For Ge3N4 (P6_3/m), the goal is a band gap of 1.2 eV within 0.1 eV, and the biaxial strain in the (0001) plane that gives it is sought through PBEsol calculations in VASP. The crystal structures had been relaxed with PBE before these calculations. Only the settings -1, 0, +1 and +2 % were available for the runs.

A first run is made at -1 % and gives 1.9 eV. With the first setting already at the limit of the range and its result too high, every remaining candidate lies on one side. Next in line is 0 %, with a result of 1.7 eV. The last two runs, joined by a straight line, point to about +2.5 %. The run is made at +2 %, the nearest available setting, with a result of 1.2 eV. With this value inside the tolerance, the search stops after three runs.

In the table below, the runs described so far are listed in the order in which they were carried out.

| strain (%) | band gap (eV) |
|---|---|
| -1 | 1.9 |
| 0 | 1.7 |
| 2 | 1.2 |